Task: among 11 crystals that contain germanium, find one with a minimum direct gap of 2.1 eV to within 0.2 eV. Candidates are calculated one after another with HSE06 in VASP. The crystal structures were relaxed beforehand with rev-vdW-DF2. For guidance, the mean atomic mass of each candidate, already known:

| candidate | mean atomic mass (u) |
|---|---|
| Ge2As2Te5 (P-3m1) | 103.7 |
| MgTi2GeO6 (R3) | 28.9 |
| Ge3SnTeSe3 (Pm) | 87.6 |
| GeSnSb4Te8 (R-3m) | 121.4 |
| MgGe2SnO4 (I4mm) | 44.0 |
| GeSe (R3m) | 75.8 |
| MgSi2GeO6 (R3) | 24.9 |
| GeSb2Te3Se (Pm) | 111.1 |
| CaGeCl4 (P4/nmm) | 42.4 |
| Ge2Sb2Se2S3 (P3m1) | 71.4 |
| Mg2CdGeO4 (Cm) | 37.2 |

The choice is guided by earlier results for crystals that contain germanium, where a higher mean atomic mass mostly came with a smaller minimum direct gap.

First candidate: MgTi2GeO6, with a minimum direct gap of 3.0 eV.

Since the value exceeds the target, the next candidate is MgGe2SnO4, whose mean atomic mass is higher at 44.0 u. Its result is 2.2 eV.

That settles it: this is the crystal we were looking for.